### The density of crystals of four elements compared with a target value

Among 11 crystals of four elements, the question is which has a density of 7.736 g/cm³, within 0.100 g/cm³. To answer it, candidates are calculated in turn with r2SCAN in VASP. Before the search begins, the mean atomic mass is already available for every candidate, as shown below.

```
candidate    structure  mean atomic mass (u)
Hf2SnPbO6         Amm2                  77.9
SiGe2SnO8         C2/m                  35.0
TiAl3Co3W         R-3m                  61.2
Ba2PdWO6         Fm-3m                  66.1
HfNbSiC            R3m                  77.9
Ba2CuHgO4       P4/mmm                  75.3
YBi2ClO4        P4/mmm                  75.8
Nb2CoNi2Si4       P3m1                  52.7
Nb2CrMoN2         P4mm                  60.3
Ta4Nb2C2N           P1                 105.3
Cs2KAgF6         Fm-3m                  52.7
```

Within crystals of four elements, the density has mostly been higher where the mean atomic mass is higher, according to earlier results. This rule, limited to crystals of four elements, steers the choice of candidates. The first candidate is TiAl3Co3W, with a density of 7.555 g/cm³. Because this is too low, we try Ba2PdWO6, which has a higher mean atomic mass (66.1 u), and obtain 7.792 g/cm³. This crystal is the one that was looked for, so the search ends here.